### Finding the biaxial strain in the (001) plane at which Ge4Se3S (Pm) reached a chosen volume per atom

Our goal was a volume per atom of 23.309 Å³, within 0.040 Å³, for Ge4Se3S (Pm). The question was which biaxial strain in the (001) plane gave this, and we found out by calculation with rev-vdW-DF2 in VASP. We restricted ourselves to -1, -0.5, 0, +0.5 and +1 %, because no calculations could be carried out at any other setting.

We started at 0 % and got 22.951 Å³. At this point the value was too low. We knew that stretching a crystal usually gives it more volume, so we chose +0.5 % as the next setting, on the side that this pointed to. It gave 23.136 Å³. From the last two points, a straight line gave about +0.97 % for the target. The nearest available setting was +1 %. It gave 23.315 Å³. This was within the tolerance, so the search stopped here.